This search looks for the share of In replaced by Al at which the mean nearest-neighbour distance of GaIn3AsN3 (Amm2) comes to 2.1243 Å, within 0.0060 Å. Each run uses PBEsol in VASP 6.6.1. Only the values 0, 16.7, 66.7, 83.3 and 100 % can be sampled in the calculations.

The first run, at 83.3 %, gives 2.0009 Å. This is too low. One run does not show which way to go, so a second run is made at 100 %. It gives 1.9958 Å. The last change moved the value away from the target. At 66.7 %, on the other side, the result is 2.0103 Å.

The direction was right, but the step was too small. A run further on, at 16.7 %, gives 2.0804 Å. The last change helped but fell short. At 0 %, further along, the result is 2.1231 Å. This meets the target of 2.1243 Å within the tolerance. The search ends.